Thickness of a film with (001) faces needed for a target mean nearest-neighbour distance in LaC2 (I4/mmm)

The question is which thickness of a film with (001) faces brings the mean nearest-neighbour distance of LaC2 (I4/mmm) to 1.6897 Å, within 0.0010 Å. It is answered with PBEsol in VASP. Values are available at 6.5, 9.8, 13.1 and 16.3 Å. Other settings have no entries.

At 16.3 Å, the first run gives 1.7175 Å. The first run used a setting at one end of the range. Its result was too high. Only settings on one side are left. The next run uses 13.1 Å and gives 1.7107 Å. Still short of the target. We continue in the same direction to 9.8 Å, which gives 1.7078 Å. The last step helped, but not enough. Next is 6.5 Å. It gives 1.6902 Å. The target is met within the tolerance. The search ends after four runs.